A search of crystals of space group Cm that contain phosphorus for a prescribed volume per atom

For 9 crystals of space group Cm that contain phosphorus, the volume per atom is not yet known. The crystal that reaches 23.2 Å³, within 0.1 Å³, is located by calculating the candidates successively with GFN1-xTB in tblite 0.8.0.

As a guide, the table below gives the mean atomic mass, which is known for every candidate:

| candidate | mean atomic mass (u) |
|---|---|
| Ga6SbAs3P2 | 68.9 |
| Ga3In3As2P4 | 68.9 |
| Ga8SbP7 | 56.0 |
| Al6SbAs4P | 51.2 |
| Al5InAs3P3 | 47.3 |
| Al5InAs2P4 | 43.6 |
| In4As3P | 89.4 |
| AlGaIn2AsP3 | 61.8 |
| Al5In3P8 | 45.4 |

Earlier results for crystals of space group Cm that contain phosphorus show that those with a higher mean atomic mass mostly have a larger volume per atom. This guides the choice of candidates. The search begins with Ga3In3As2P4. Its volume per atom is calculated to be 24.3 Å³. This is too high, so a crystal with a lower mean atomic mass is taken next: AlGaIn2AsP3, whose mean atomic mass is 61.8 u. It gives 23.7 Å³. The last two results, joined by a straight line, suggest a mean atomic mass of about 55.9 u. Among the candidates not yet calculated, Ga8SbP7 (56.0 u) is closest. It gives 23.2 Å³. This crystal therefore meets the requirement, and the search ends.